At which pressure does the density of CsPbHCO3 (P-6m2) come to 5.791 g/cm³, within 0.020 g/cm³? Calculations with PBEsol, run in Quantum ESPRESSO, are used to settle this. Calculations are limited to a fixed set of settings, namely 0, 1.5, 3 and 4.5 GPa.

At 4.5 GPa, the starting point, the result is 5.941 g/cm³.

It is known that pressure raises the density. With the value so far too high, the workflow continues on the side this indicates and calculates 3 GPa, which yields 5.795 g/cm³.

With this, the target of 5.791 g/cm³ is met within the tolerance, and no further runs are needed.